**Finding a target mean nearest-neighbour distance within crystals that contain selenium**

The question is which of 13 crystals that contain selenium reaches a mean nearest-neighbour distance of 2.3657 Å, within 0.0080 Å. I compute the candidates one by one with PBE+D3(BJ) in GPAW. The table gives the known mean atomic mass of each candidate.

\begin{tabular}{lrr}
\hline
candidate & structure & mean atomic mass (u) \\
\hline
TaSnSe2S2 & P2/m & 87 \\
GaInTeSe & P-3m1 & 98 \\
Nb2W2Se5S3 & Pm & 87 \\
TiW3Se2S6 & P3m1 & 79 \\
CuSe & NiAs type & 71 \\
LiGaSe2 & P-6m2 & 59 \\
Ge2Se3S & P-3m1 & 69 \\
WMo3Te4Se4 & P3m1 & 108 \\
Nb4Te3Se2S3 & Pm & 84 \\
PtGeSe2S2 & P3m1 & 82 \\
HfTi4Se5S5 & P3m1 & 62 \\
ZrSn4TeSe9 & P3m1 & 94 \\
Ga8SeS7 & P3m1 & 54 \\
\hline
\end{tabular}

Earlier results for crystals that contain selenium show that those with a higher mean atomic mass mostly have a larger mean nearest-neighbour distance. I used this to choose among the candidates. My first calculation is for ZrSn4TeSe9 and gives 2.7332 Å. Since the value is above the target, I choose Ga8SeS7, whose mean atomic mass is lower at 54 u. Its result is 2.3712 Å. This is the crystal I was looking for.